The question to be answered is at which thickness of a film with (0001) faces the minimum direct gap of Ga2Se3 (P6_122) reaches 1.22 eV, within 0.05 eV. It is answered by calculations with PBEsol in GPAW 26.7.0. It is assumed that runs are possible at 6.4, 9.6, 12.8 and 16 Å and at no other settings.

A starting value of 1.90 eV is obtained at 6.4 Å.

At the first setting, which lies at one end of those available, the value is too high. It follows that the next candidate is 9.6 Å. This run gives 1.20 eV. The target of 1.22 eV is thus met within the tolerance, and the search is complete after two runs.